**Screening crystals of space group C222 for a target band gap**

Using Quantum ESPRESSO 7.5 with WC, I determine which of 11 crystals of space group C222 has a band gap of 1.32 eV, to within 0.20 eV, by calculating one candidate after another. The crystal structures were relaxed beforehand with PBEsol. Known beforehand is the mean atomic mass of each candidate, as listed here:

```
candidate   mean atomic mass (u)
Zr2HfTiO8                   44.7
ZrSi4GeO12                  26.0
Al8NiCuIr2                  60.2
Al8CuPtIr2                  71.6
GeSn3O8                     46.4
ZrTi3O8                     30.2
CoAuSn8                    120.6
ZrSi2O6                     27.0
Ge3SnO8                     38.7
ZrHfTi2O8                   41.1
HfSi2O6                     36.7
```

I guide the choice by a trend seen in earlier results for crystals of space group C222: those with a higher mean atomic mass mostly have a smaller band gap. My first calculation is for Al8NiCuIr2. It gives 0.00 eV. With the result below the target, I go to a lower mean atomic mass and calculate ZrHfTi2O8 (41.1 u). It gives 2.30 eV. From a straight line through the previous two points, I expect the target at a mean atomic mass of roughly 49.2 u. I calculate GeSn3O8 (46.4 u), the nearest one left, and obtain 1.28 eV. The result is close enough to 1.32 eV, so this crystal is my answer.